### Finding the thickness of a film with (10-10) faces that gives HgTe (wurtzite) a chosen electron affinity

Runs in VASP 6.6.1 with HSE03 are used to find the thickness of a film with (10-10) faces at which the electron affinity of HgTe (wurtzite) comes to 4.5 eV, to within 0.1 eV. Before these calculations, each structure was relaxed using PBEsol. Runs are possible only at 4, 8, 12 and 16 Å.

A first run is made at 12 Å. It gives 4.3 eV. Too low. The direction is not yet known, so a second run is made at 8 Å. It gives 4.0 eV. This went the wrong way, so 16 Å is tried instead. It gives 4.5 eV. This lies close enough to the target of 4.5 eV, and the search stops after three runs.